One at a time, candidates from 14 crystals of space group R3 that contain oxygen are calculated with PBEsol in VASP 6.6.1, until one shows a volume per atom of 16.33 Å³ within 0.30 Å³.

The table below gives the mean atomic mass of every candidate, which is known in advance.

```
candidate,mean atomic mass (u)
ZnCdGePbO6,55
LaSc2InO6,44
FeRuBi2O6,67
Ti2AlCuO6,28
Sc3Al3WO12,31
Sc2Al3In3O12,35
GaFe2BiO6,49
GaHgSn2O6,60
Ni3WO6,46
KHgAs3O6,51
Sc2TiInO6,35
Ce2SnPbO6,70
ScAl2BiO6,40
K2NbBiO6,48
```

Earlier results for crystals of space group R3 that contain oxygen show that those with a higher mean atomic mass mostly have a larger volume per atom. This guides the choice of the next candidate.

The calculation for FeRuBi2O6, the first candidate, gives 12.11 Å³. Since the value is too low, the search turns to a higher mean atomic mass, choosing Ce2SnPbO6 (70 u). It gives 16.21 Å³. That matches the target of 16.33 Å³, and the search stops with this crystal.